Crystals with the zinc-blende structure screened for electronic permittivity

The task is to find which of 8 crystals with the zinc-blende structure has an electronic permittivity of 5.9, within 0.2. The electronic permittivity is calculated for one candidate at a time with PBE+D3(BJ) in Quantum ESPRESSO. The crystal structures had been relaxed with PBEsol before these calculations. Values of minimum direct gap for each candidate, from earlier calculations, are listed below.

```
candidate  minimum direct gap (eV)
BN                             8.9
BAs                            3.3
SiC                            4.6
GaP                            1.9
BSb                            2.7
BP                             3.4
AlN                            4.1
AlP                            3.2
```

In earlier results for crystals with the zinc-blende structure, minimum direct gap and electronic permittivity mostly change in opposite directions. Candidates are chosen accordingly.

First run: BAs, with an electronic permittivity of 9.7.

Since the value is above the target, SiC is chosen next for its larger minimum direct gap of 4.6 eV. It yields 6.9.

Too high. Moving to a larger minimum direct gap, the next run is BN (minimum direct gap 8.9 eV), with a result of 4.6.

The search ends without a match. Based on the results so far and the selection rule, the wanted crystal should have a minimum direct gap between 4.6 eV and 8.9 eV, but none of the remaining candidates falls in that range. The closest result was that of SiC, at 6.9.